Calculations at the PBE level in CP2K are used here to find, one by one, which of 14 films with (11-20) faces has an electron affinity of 3.97 eV, within 0.06 eV. Before these calculations, all structures were relaxed with PBEsol. Earlier calculations already provide band gap for all candidates, summarised in this table.

```
candidate          crystal structure             film  band gap (eV)
AlInP2(11-20)                    R3m            6.0 Å            0.6
Zn4CdSe5(11-20)                  R3m            4.0 Å            2.4
SnC(11-20)                  wurtzite  3.6 Å, H-capped            4.0
Al2GaInSb4(11-20)                R3m            4.4 Å            1.3
GaIn4SbAs4(11-20)                R3m            8.6 Å            0.9
Si3Sn(11-20)                    P3m1  8.0 Å, H-capped            1.7
Zn5Se2S3(11-20)                  R3m            3.9 Å            3.0
Al2CS(11-20)                    P3m1            8.6 Å            1.4
Zn3CdHgS5(11-20)                 R3m            3.9 Å            2.3
CaHfO2F2(11-20)                  R3m            5.5 Å            4.6
SiGe2Sn(11-20)                  P3m1  4.1 Å, H-capped            2.6
TiSiC2(11-20)                 P6_3mc            7.9 Å            0.9
InAlSb2(11-20)                   R3m            9.0 Å            0.8
AlGaCu2O4(11-20)               P-3m1            7.3 Å            0.8
```

For films with (11-20) faces, earlier results indicate that electron affinity mostly falls where band gap is larger. The search uses this to pick candidates.

A first calculation on Al2CS(11-20) yields 3.37 eV. Too low. Next is AlInP2(11-20), whose band gap of 0.6 eV is smaller, with a result of 5.00 eV. From the last two results, a straight line points to a band gap of about 1.1 eV. Closest to that is Al2GaInSb4(11-20), with 1.3 eV, which gives 3.73 eV. The value lies below the target. A candidate with a smaller band gap is needed. GaIn4SbAs4(11-20), at 0.9 eV, gives 3.93 eV. With this result the crystal that was looked for has been found.